# Volume per atom of TiGaSb (Fdd2) as a function of biaxial strain in the (010) plane

For TiGaSb (Fdd2), which biaxial strain in the (010) plane gives a volume per atom of 18.29 Å³, within 0.03 Å³? Each run is a MACE-MPA-0 calculation in MACE. The set of possible settings is fixed. It consists of 0, +0.8, +1.6 and +2.4 %.

A first calculation at +1.6 % yields 18.51 Å³.
Because stretching a crystal usually gives it more volume and the current value is too high, the next setting to try is 0 %. This yields 18.05 Å³.
From the last two runs, a straight line puts the target at about +0.83 %. At +0.8 % the value is 18.28 Å³.
The result is close enough to the target 18.29 Å³. No further run is needed.

The runs described so far are listed below in order.

```
strain (%)	volume per atom (Å³)
1.6	18.51
0	18.05
0.8	18.28
```